At which share of Se replaced by Te does the lattice parameter b of ZrTiSe4 (single layer) come to 6.43 Å, within 0.01 Å? This is determined below with PET-OMAD-S in UPET. The settings considered here are restricted to 0, 12.5, 50, 75 and 100 %.

An initial run is made at 12.5 % and results in 6.26 Å. The value is too low. To determine which way the setting should be changed, a further run is performed at 75 %, which gives 6.43 Å. With 6.43 Å at 75 %, the target is met within the tolerance.